This search looks for the biaxial strain in the (001) plane that brings the strain normal to the plane of Ta2NiO6 (P-1) to -0.874 % within 0.200 %, using the unnamed code with PBEsol. You can choose from -2, -1, +1 and +2 %. Other settings cannot be run.

Running at +2 % first, we obtain -1.460 %. So far the value is too low, and a crystal that is stretched in a plane usually gets thinner across it. That points to +1 % as the next setting, and it gives -0.768 %. This is within the tolerance of the target, so the search stops here.